In this exercise, we search 17 crystals that contain indium for one with an effective electron mass of 0.221 mₑ, to within 0.020 mₑ. Each candidate is calculated separately with LAK in VASP.

From earlier calculations we already know the band gap of every candidate. Here they are:

| candidate | structure | band gap (eV) |
|---|---|---|
| ScGaIn4N6 | P3 | 1.4 |
| AlGa2InSb4 | Pmm2 | 0.3 |
| AlIn3N4 | Pm | 1.0 |
| YAl10InN12 | P-1 | 4.5 |
| Y6ScInN8 | R-3m | 1.0 |
| Sc2Al2InN5 | R-3m | 2.0 |
| Al2Ga3InN6 | P31m | 2.8 |
| Al5Ga2In3As10 | Pm | 1.2 |
| Al2InAs3 | P3m1 | 1.5 |
| ScIn3N4 | P3m1 | 1.0 |
| Y2Sc2InN5 | R-3m | 1.2 |
| AlGaInAs3 | P3m1 | 0.8 |
| ScInN2 | P4/mmm | 1.3 |
| In3BN4 | P3m1 | 0.5 |
| ScAlIn2N4 | Cm | 1.9 |
| GaInN2 | P-4m2 | 0.8 |
| GaIn3N4 | P3m1 | 0.5 |

We pick candidates with one trend in mind. In earlier results for crystals that contain indium, a larger band gap mostly came with a larger effective electron mass. For Sc2Al2InN5, our first candidate, the calculation gives 0.591 mₑ. Since we are above the target, we move to a smaller band gap and try AlGa2InSb4, with a band gap of 0.3 eV. This gives 0.024 mₑ. The value is too low, so we choose ScGaIn4N6, which has a larger band gap of 1.4 eV. The calculation gives 0.187 mₑ. From a linear estimate based on the last two runs, the target should lie at a band gap near 1.6 eV. The closest candidate left is Al2InAs3, with 1.5 eV. Its result is 0.105 mₑ. The result for Al2InAs3 is further off, although the rule of thumb said otherwise. This shows that the band gap does not tell the whole story. We go on. Since we are below the target, we move to a larger band gap and try ScAlIn2N4, with a band gap of 1.9 eV. This gives 0.220 mₑ. We are within the tolerance now, so the search stops here with this crystal after five runs.